This section searches 10 crystals of space group R-3m for one with a band gap of 2.3 eV, to within 0.1 eV. Candidates are calculated one at a time with BEEF-vdW in VASP 6.6.1. Earlier calculations give the formation energy for each candidate, as shown in the following table.

| candidate | formation energy (eV/atom) |
|---|---|
| MgSn3C4N8 | -0.044 |
| ScAuTe2 | -0.723 |
| ZnCdC2N4 | 0.035 |
| Al4CoIr2 | -0.739 |
| ScAuO2 | -2.285 |
| ZnCN2 | -0.022 |
| Zr2AlB6 | -0.636 |
| ScAuSe2 | -1.045 |
| ScInTe2 | -0.869 |
| CdCN2 | 0.045 |

Among crystals of space group R-3m, earlier results show that those with a higher formation energy mostly also have a larger band gap. This trend guided the choice of candidates. As a starting point, MgSn3C4N8 is calculated, giving a band gap of 1.0 eV. Since the result lies below the target, the next candidate should have a higher formation energy. This is CdCN2, with 0.045 eV/atom, and its calculation gives 2.3 eV. The result agrees with the target of 2.3 eV within the tolerance, and the search among the crystals ends here.